## Solution: the biaxial strain in the (0001) plane needed for a given band gap of MgZn5Te2S4 (P3m1)

We look for the biaxial strain in the (0001) plane that brings the band gap of MgZn5Te2S4 (P3m1) to 1.19 eV, allowing a deviation of 0.01 eV. Each run uses HSE06@PBE in GPAW. The structures used here come from an earlier relaxation with PBEsol. Keep in mind that the crystal can be computed at 0, +1.5, +3 and +4.5 % only.

Starting at 0 %, we obtain 1.00 eV.

Next comes +3 %, which gives 1.19 eV. It is chosen because the first run, made at the extreme setting, gave a value that was too low, so only settings on the opposite side are left to try. This is within the tolerance of the target, so the search ends here.